The task is to find the share of Ag replaced by Cu at which ZrTiAg (P4/nmm) has a lattice parameter a of 3.364 Å, within 0.005 Å, using PBEsol calculations in the unnamed code. Not every setting is open to calculation. Runs can be carried out at 0, 25, 50, 75 and 100 % only.

To begin with, a calculation at 75 % yields 3.391 Å. With the value too high and no direction yet known, the next calculation goes to 100 %. It returns 3.365 Å. That meets the target within the tolerance, so no further runs are needed.